### Adjusting strain along [001] under uniaxial stress to reach a target minimum direct gap in GaN (zinc blende)

For GaN (zinc blende), the strain along [001] under uniaxial stress is sought at which the minimum direct gap equals 2.34 eV to within 0.01 eV. The calculations employ G0W0@PBE and were run in ABINIT. All calculations start from structures that had previously been relaxed with PBE. The available settings are limited to 0, +0.75, +1.5 and +2.25 %, and calculations at intermediate values are not possible.

The initial run was made at +0.75 % and produced 2.38 eV.

The value exceeds the target, but from one run it cannot be told which way to go. A second calculation at +1.5 % was carried out for this reason and yielded 2.34 eV. The tolerance is met, and the search is accordingly closed.